Finding a crystal with a chosen entropy at 298 K among crystals of space group I4_1/amd

Among 10 crystals of space group I4_1/amd, we search for one whose entropy at 298 K is 25.65 J/(K·mol of atoms) within 0.60 J/(K·mol of atoms). The candidates are calculated one by one with PBEsol, using Quantum ESPRESSO.

For each candidate, the volume per atom from earlier calculations is listed here.

```
candidate	volume per atom (Å³)
ScAsO4	11.640
SrSi2	22.008
ZrSiO4	10.911
Si	15.003
SiSn2	22.863
CaCrO4	13.497
GeO2	10.521
TiO2	11.326
ZrTiO4	12.186
YVO4	13.150
```

Earlier results suggest a useful rule for crystals of space group I4_1/amd: those with a larger volume per atom mostly have a higher entropy at 298 K. The search followed this rule. Our first candidate, TiO2, gives an entropy at 298 K of 17.35 J/(K·mol of atoms). Too low, so we move to a larger volume per atom. The candidate Si has 15.003 Å³ and gives 25.94 J/(K·mol of atoms). This crystal therefore meets the requirement, which completes the search after two runs.